# A search among bismuth-doped crystals for a crystal with a given maximum gap near the Fermi level

Among 11 bismuth-doped crystals, we seek one whose maximum gap near the Fermi level equals 0.8 eV within 0.1 eV, evaluating the candidates one after another with r2SCAN+rVV10 in the unnamed code.

Earlier calculations provide the distance to the site's neighbours for every candidate, as summarised below.

```
candidate  crystal structure                      defect  mean distance to neighbours (Å)
Pb7Se2S5                 P-1  Bi-doped, cell of 28 atoms                             2.90
ZnO                 wurtzite  Bi-doped, cell of 48 atoms                             2.23
Sr2SnO4                 Cmce  Bi-doped, cell of 28 atoms                             2.19
CaF2                fluorite  Bi-doped, cell of 24 atoms                             2.49
Ta2O5                   C2/c  Bi-doped, cell of 28 atoms                             2.08
MnAl2O4               spinel  Bi-doped, cell of 56 atoms                             2.20
SnSb2Te4                R-3m  Bi-doped, cell of 28 atoms                             3.15
PbTe               rock salt  Bi-doped, cell of 32 atoms                             3.21
PbO                   P6_3mc  Bi-doped, cell of 32 atoms                             2.20
SiN2                    Pa-3  Bi-doped, cell of 48 atoms                             2.19
MgPbTeSe                 R3m  Bi-doped, cell of 28 atoms                             3.12
```

Earlier results for bismuth-doped crystals show that those with a larger distance to the site's neighbours mostly have a smaller maximum gap near the Fermi level, and this guided the choice of candidates.

1. The search starts with Bi-doped CaF2, for which the maximum gap near the Fermi level is 5.9 eV.
2. Since the result lies above the target, we turn to a crystal with a larger distance to the site's neighbours, namely Bi-doped PbTe (3.21 Å), which yields 0.8 eV.

Since this result lies within the tolerance, the crystal is the one sought, and no further candidates were needed.